Choice of biaxial strain in the (0001) plane for a target volume per atom of SiO2 (P6_222)

For SiO2 (P6_222), the biaxial strain in the (0001) plane giving a volume per atom of 14.05 Å³ (within 0.02 Å³) is determined by PBEsol calculations in Quantum ESPRESSO 7.5. The available settings are limited to -2, -1, 0, +1 and +2 %.

The run at −1 % comes first and gives 13.72 Å³. The current value is too low, and stretching a crystal usually gives it more volume. The search therefore moves to +1 %, which yields 13.94 Å³. A straight line through the last two runs reaches the target at about +2.0 %. The nearest available setting, +2 %, gives 14.04 Å³. This lies within the tolerance, and the search is complete.

All runs described above, in the order performed:

```
strain (%),volume per atom (Å³)
-1,13.72
1,13.94
2,14.04
```